The question here is which thickness of a film with (11-20) faces brings the ionisation energy of GaInAs2 (R3m) to 5.116 eV within 0.002 eV, and we address it with r2SCAN in the unnamed code. Runs were possible at 6.2, 8.3, 10.4 and 12.5 Å and at no other settings, which limits the question to these points.

The first run, at 8.3 Å, gives 5.195 eV. The value is too high. Because one run cannot indicate the direction, a second one at 12.5 Å is needed, and it gives 5.116 eV. This lies within the tolerance, so the search ends here.